Runs with SevenNet-0 in SevenNet 0.13.0 search for the strain along [100] under uniaxial stress that brings the density of In3SbAsP (Cm) to 5.118 g/cm³, within 0.004 g/cm³. The available settings are -1.5, 0, +1.5 and +3 %, and nothing in between can be run.

Run one: 0 %, giving 5.176 g/cm³.

Current value: too high. It is known that stretching a crystal usually lowers its density. Accordingly, +3 % comes next and gives 5.120 g/cm³.

That is within the tolerance of the target, so the search ends.